Among 15 films that contain oxygen, the aim is an ionisation energy of 4.1 eV within 0.2 eV. Candidates are calculated one after another with PBEsol in the unnamed code. Known values of mean nearest-neighbour distance, from earlier calculations, are collected in the table below for all candidates.

```
candidate           crystal structure                     film  mean nearest-neighbour distance (Å)
ScIn2Cu3O6(010)                  C2/m                    4.9 Å                               1.8678
ZrO2(001)                        Pnma                   19.4 Å                               1.9907
Ag2O(111)                       Pn-3m                    5.4 Å                               2.0455
Ca3CdO4(110)                   P4/mmm                    7.1 Å                               2.3299
KSbO3(10-11)                      R-3                    4.5 Å                               2.0660
TaCrO4(100)                    Pmn2_1                    7.6 Å                               1.8454
MgPbO3(11-20)                     R3c                    8.1 Å                               2.0577
Ba2CuP2S2O6(001)                    –   13 Å, S at the surface                               1.8214
Ca4As2O(100)                   I4/mmm                    9.0 Å                               2.5485
BaO(001)                    rock salt                    8.2 Å                               2.6565
LiAlO2(11-20)                    R-3m                   11.2 Å                               1.8949
LaScO3(100)                      Pnma                    5.8 Å                               2.0687
Zr2Ge4SeO11(10-11)                  –  12 Å, Se at the surface                               1.9054
KLaTi2O6(100)                   I-42m                    5.5 Å                               1.9670
TaAlO4(001)                      C2/m                    6.1 Å                               1.8643
```

Among films that contain oxygen, a larger mean nearest-neighbour distance has mostly gone with a lower ionisation energy in earlier results, and the search uses this as a guide.

The first candidate is ZrO2(001), with an ionisation energy of 6.2 eV. Too high. Moving to a larger mean nearest-neighbour distance, the next choice is Ca3CdO4(110) (2.3299 Å), which yields 4.2 eV. Since the result falls within the tolerance of the target, this crystal is the answer and the search ends.